Target: a volume per atom of 26.633 Å³ for SrLiSn (P6_3/mmc), give or take 0.040 Å³. The setting to find is the biaxial strain in the (0001) plane. Calculations are done with LDA in SIESTA. The available settings are 0, +0.5, +1 and +1.5 %. There are no runs at any other setting.

Starting point: 0 %, which gives 26.162 Å³. The value so far is too low. Since stretching a crystal usually gives it more volume, the next setting to try is +1 %, on the side that this points to. It gives 26.539 Å³. Closer, but not there yet. Further in the same direction, at +1.5 %, we get 26.733 Å³. The search ends without a match. The target of 26.633 Å³ falls between the results for +1 % and +1.5 %, which are neighbours, but both miss the tolerance. +1 % comes closest with 26.539 Å³. Interpolating linearly gives about +1.24 % for the target.